At what biaxial strain in the (0001) plane does BaTiO3 (R3m) have a band gap of 3.70 eV, within 0.01 eV? This is determined by calculation, using HSE06 in VASP 6.6.1. The geometries used here are those obtained from an earlier relaxation with PBEsol. Calculations can only be run at the following settings: -1, 0, +1 and +2 %.

The initial run was made at 0 % and gave 3.79 eV.
This is too high, and a single run does not show which way to go, so a second run was made at +2 %. It gives 3.94 eV.
A straight line through the last two runs suggests −1.2 %. The nearest setting that can be used is −1 %, giving 3.70 eV.
The result is within tolerance of the target of 3.70 eV, and the search closes here.